### Mean nearest-neighbour distance of CsCdCl3 (cubic perovskite) as a function of biaxial strain in the (001) plane

Calculations in VASP with PBEsol are used here. They should find the biaxial strain in the (001) plane at which CsCdCl3 (cubic perovskite) reaches a mean nearest-neighbour distance of 2.837 Å, within 0.001 Å. Each run must use one of the listed settings. These are 0, +1.5, +3 and +4.5 %.

First try: 0 %. This gives 2.820 Å. Here the result is too low. It is known that stretching a crystal usually moves its atoms apart. Following this, we try +1.5 %. It yields 2.828 Å.

By a straight line through the last two points, the target lies at about +3.2 %. The run at +3 %, the nearest setting, gives 2.837 Å. This is within the tolerance. The search ends.